Search for the biaxial strain in the (001) plane that gives Be2C (antifluorite) a target isotopically pure lattice thermal conductivity at 300 K

The question is at which biaxial strain in the (001) plane the isotopically pure lattice thermal conductivity at 300 K of Be2C (antifluorite) reaches 96 W/(m K), within 4 W/(m K). Calculations with PBEsol in VASP 6.6.1 answer it. No runs can be made at settings other than -3, -1.5, 0, +1.5 and +3 %.

The first run is made at +3 %. It gives 77 W/(m K). Step one took the extreme setting. The value came out too low. This leaves settings on a single side. 0 % is chosen next. The result is 113 W/(m K). A straight line through the last two runs reaches the target at about +1.4 %. The nearest available setting is +1.5 %. It gives 94 W/(m K). This lies within the tolerance. The search ends after three runs.

The following table gives every run described so far. The rows follow the order in which the runs were made.

<table>
<tr><th>strain (%)</th><th>lattice thermal conductivity at 300 K, single isotopes (W/(m K))</th></tr>
<tr><td>3</td><td>77</td></tr>
<tr><td>0</td><td>113</td></tr>
<tr><td>1.5</td><td>94</td></tr>
</table>